Runs with PBE in SIESTA are used to find the biaxial strain in the (110) plane at which Ba2CaWO6 (I4/m) reaches a mean nearest-neighbour distance of 2.1660 Å. A deviation of up to 0.0009 Å is accepted. Calculations are available only at -1.2, 0, +1.2 and +2.4 %.

The starting point is 0 %. There the value is 2.1591 Å. A result that is too low calls for a change of setting. The change is chosen because stretching a crystal usually moves its atoms apart. +2.4 % is taken next. It yields 2.1655 Å. This is within the tolerance. The search ends here.